### Computational search for a given density of states near the Fermi level in crystals of space group Fm-3m

The density of states near the Fermi level of 13 crystals of space group Fm-3m is computed candidate by candidate at the TPSS level in VASP until a value of 0.23 states/eV per atom within 0.03 states/eV per atom is obtained. All calculations were carried out on structures previously relaxed with r2SCAN.

The table below lists the previously known mean atomic mass of each candidate.

| candidate | mean atomic mass (u) |
|---|---|
| CdAu3 | 175.83 |
| Ba2CoWO6 | 61.34 |
| Au3Si | 154.75 |
| HfTiF6 | 42.54 |
| K2PbClF6 | 43.48 |
| Ba2MgWS6 | 67.52 |
| HfTiBr6 | 88.22 |
| Au3Ge | 165.88 |
| La2TiCoO6 | 48.06 |
| CoWPb2O6 | 75.32 |
| Au3Sn | 177.41 |
| Sr2HfFeO6 | 50.56 |
| Na2PbClF6 | 40.26 |

In previous results for crystals of space group Fm-3m, the mean atomic mass and the density of states near the Fermi level tend to move in opposite directions, so a higher mean atomic mass is taken to indicate a lower density of states near the Fermi level when candidates are selected.

Calculation of the first candidate, CdAu3, gives 0.28 states/eV per atom. As the result is too high, Au3Sn is calculated next, its mean atomic mass of 177.41 u being higher. It yields 0.20 states/eV per atom. With this value, the target of 0.23 states/eV per atom is reached, and this crystal was taken as the answer after two runs.